At which pressure does the density of Ba2N (R-3m) reach 4.733 g/cm³, within 0.030 g/cm³? Calculations with PET-OMat-S in UPET answer this. Calculations are available only at the following settings: 0, 0.5, 1 and 2 GPa.

We start at 0 GPa and obtain 4.373 g/cm³. The value so far is too low. Since pressure raises the density, the next run moves to 1 GPa, which gives 4.868 g/cm³. Drawing a straight line through the last two results puts the target near 0.73 GPa. At the nearest setting, 0.5 GPa, the result is 4.739 g/cm³. With this value inside the tolerance, no further runs are needed.